The biaxial strain in the (0001) plane needed for a chosen density in CdHgTeSe (P3m1)

Target: a density of 6.832 g/cm³ for CdHgTeSe (P3m1), with a tolerance of 0.010 g/cm³. We vary the biaxial strain in the (0001) plane and calculate each case with r2SCAN in the unnamed plane-wave code. Any run has to use one of -3, -2, -1 and 0 %. Settings in between are not available.

Starting from 0 %, we obtain 6.668 g/cm³.

The value so far is too low. Since stretching a crystal usually lowers its density, the next setting to try is -1 %, and it gives 6.749 g/cm³.

The linear estimate from the last two runs is about -2.0 %. The nearest setting we can use is -2 %: 6.831 g/cm³.

That lands within the tolerance around the target 6.832 g/cm³, and we stop.